Screening crystals that contain cadmium for a given value of band gap

Among 12 crystals that contain cadmium, the aim is to find a crystal with a band gap of 2.47 eV, within 0.05 eV. The calculations use LDA in FLEUR MaX-R8.1 and treat one candidate at a time. Before these calculations, the structures were relaxed with HSE06. The following table lists the candidates and their mean atomic masses, which are already known.

```
candidate,mean atomic mass (u)
ZnCdSn2O6 (R3),51.12
Cd2SnO4 (Pbam),58.22
CdSnO3 (R3c),55.82
CdTe (wurtzite),120.00
Cd2SiGeAs2P2 (P1),67.17
CdGeP2 (I-42d),61.75
CdSe (zinc blende),95.69
CdTiO3 (I4/mcm),41.65
CdSiAsP (Cc),61.60
CdS (zinc blende),72.23
Mg3CdS4 (P-43m),39.20
MgCdS2 (P3m1),50.21
```

Since earlier results for crystals that contain cadmium show that those with a higher mean atomic mass mostly have a smaller band gap, the mean atomic mass of each candidate offered a guide to where its band gap would lie. The search starts with CdTe, which gives a band gap of 0.43 eV. The result lies below the target. The next candidate therefore has a lower mean atomic mass: ZnCdSn2O6, at 51.12 u, which gives 1.01 eV. This is below the target, and Mg3CdS4 is chosen next for its lower mean atomic mass of 39.20 u. It yields 2.44 eV. With this, the search has found the crystal it was looking for after three runs.